Among 8 crystals with the fluorite structure, which one has a shear modulus of 23.0 GPa to within 1.0 GPa? We calculate the shear modulus with LDA in SIESTA 5.4.2, taking one candidate at a time. Earlier calculations provide the mean nearest-neighbour distance of every candidate. These values are collected in the following table.

```
candidate  mean nearest-neighbour distance (Å)
BaCl2                                   3.0978
PtSn2                                   2.7885
IrSn2                                   2.7324
ZrO2                                    2.1842
CoGe2                                   2.4055
PtPb2                                   2.8923
IrSi2                                   2.4474
BaF2                                    2.6265
```

We know from earlier results that, within crystals with the fluorite structure, a larger mean nearest-neighbour distance usually comes with a lower shear modulus, and we let this guide the choice.

1. Starting with IrSi2, we obtain a shear modulus of 24.6 GPa.
2. Too high. Following the rule of thumb, we move to a larger mean nearest-neighbour distance and calculate BaF2 (2.6265 Å), which gives 27.1 GPa.
3. Contrary to the rule of thumb, BaF2 takes us further from the target. The mean nearest-neighbour distance evidently does not decide the matter alone, and we continue. We are above the target, so a crystal with a larger mean nearest-neighbour distance comes next. For IrSn2, with 2.7324 Å, the value is 36.8 GPa.
4. For IrSn2 the value has moved the wrong way, although the mean nearest-neighbour distance suggested otherwise. This is a reminder that the mean nearest-neighbour distance is only a rough guide, and the search continues. Since the value is too high, we choose PtSn2, which has a larger mean nearest-neighbour distance of 2.7885 Å. The calculation yields 22.8 GPa.

This crystal therefore meets the target of 23.0 GPa within the tolerance, and the search ends after four runs.